Calculations with PET-OMat-S, run in UPET 0.3.1, are used here to find the pressure that brings the volume per atom of Mn3Co3SbAsP (P-6) to 13.033 Å³ within 0.030 Å³. The search is confined to 0, 2.5, 5 and 7.5 GPa, as these are the only settings at which runs can be made.

The search opens at 0 GPa, with a result of 13.262 Å³.

It is well established that pressure lowers the volume per atom. Given that the current value is too high, 2.5 GPa is the natural next choice, and it yields 13.040 Å³. That meets the target within the tolerance, so no further runs are needed.